**Which of the films that contain sulfur reaches a target electron affinity**

Among 14 films that contain sulfur, we look for an electron affinity of 4.00 eV within 0.08 eV, computing each candidate with HSE06 in VASP 6.6.1. The structures come from a prior relaxation with r2SCAN.

The table below lists the band gap of each candidate from earlier calculations.

| candidate | crystal structure | film | band gap (eV) |
|---|---|---|---|
| TlS(100) | I4/mcm | 11.5 Å | 1.81 |
| ZnCd2Hg3Te3S3(010) | Cm | 19.5 Å | 0.89 |
| ThSO(100) | P4/nmm | 5.9 Å | 3.51 |
| HgS(110) | zinc blende | 4.2 Å | 2.07 |
| PtS(101) | P4_2/mmc | 9.0 Å | 1.25 |
| CdPb4Te4S(11-20) | R3m | 8.8 Å | 1.61 |
| MgPb3S4(10-10) | R-3m | 3.5 Å | 1.03 |
| Be4CdSe2S3(11-20) | R3m | 5.4 Å | 3.40 |
| Zn4SeS3(11-20) | P3m1 | 7.7 Å | 3.66 |
| KBiS2(11-20) | R-3m | 10.4 Å | 1.80 |
| Cu2S(001) | P4_32_12 | 13.0 Å | 2.08 |
| CuInS2(110) | I-42d | 5.8 Å | 1.95 |
| HfTiS4(010) | Cmmm | 16.8 Å | 0.96 |
| Ga2GeS(110) | I-42d | 11.9 Å | 1.53 |

Among films that contain sulfur, a larger band gap has mostly gone together with a smaller electron affinity in earlier results, and the search makes use of this.

We start with ThSO(100). The calculation gives 2.37 eV.

To raise the result, we pick TlS(100), whose band gap is smaller at 1.81 eV. The calculation gives 4.34 eV.

A linear estimate from the last two results places the target near a band gap of 2.10 eV. We take Cu2S(001), the closest remaining candidate at 2.08 eV, and obtain 3.18 eV.

Drawing a straight line through the last two results, we expect the target at a band gap of about 1.89 eV. The nearest candidate left is CuInS2(110) (1.95 eV), which yields 3.99 eV.

This crystal is the one the search looks for, and the search ends after four runs.